Finding the biaxial strain in the (110) plane that gives GeS2 (I-42d) the mean nearest-neighbour distance we want

This example shows how to search for the biaxial strain in the (110) plane that brings the mean nearest-neighbour distance of GeS2 (I-42d) to 2.222 Å, within 0.001 Å. Each run is an HSE06 calculation in the unnamed plane-wave code. You cannot pick any setting you like, though. A run can be carried out at -1.2, 0, +1.2 and +2.4 % only.

A first run at 0 % returns 2.226 Å. With the value currently too high, we can use the fact that stretching a crystal usually moves its atoms apart. This points us to -1.2 %, which gives 2.222 Å. This is near enough to 2.222 Å, so we stop after two runs.